### Finding the biaxial strain in the (001) plane at which Al3Pt5 (Pbam) reaches a target in-plane stress

Calculations with MEAM in LAMMPS 22 Jul 2025 are used to determine the biaxial strain in the (001) plane at which the in-plane stress of Al3Pt5 (Pbam) equals -3.44 GPa, within a tolerance of 0.70 GPa. Each run must use one of the following settings: -2.4, -1.2, +1.2 and +2.4 %.

At -2.4 %, the calculation yields -8.12 GPa. It is known that more stretching needs more tensile stress. With the present value too low, the search therefore continues with +1.2 %, and the result is 3.04 GPa. The last two runs suggest, by a linear estimate, a setting of about -0.9 %. The closest one available is -1.2 %, and it yields -3.74 GPa. The result falls within the tolerance, and the search stops after three runs.

A complete list of the runs, given in the order in which they were performed, appears in the table below.

| strain (%) | in-plane stress (GPa) |
|---|---|
| -2.4 | -8.12 |
| 1.2 | 3.04 |
| -1.2 | -3.74 |